This search looked for the biaxial strain in the (110) plane that gave Sn (diamond) an in-plane stress of 0.34 GPa, within 0.09 GPa. The in-plane stress was calculated with mBEEF, using VASP 6.6.1. For this question, the available settings were -1, -0.5, +0.5 and +1 %, and each run used one of these values.

At +1 %, the first calculation gave 0.66 GPa.

At this point the value was too high. From physics, more stretching needs more tensile stress. Following this, −0.5 % was run next and gave −0.49 GPa.

A linear estimate based on the last two runs gave about +0.58 %. The run at the nearest available setting, +0.5 %, gave 0.37 GPa.

As this was close enough to 0.34 GPa, the search was finished.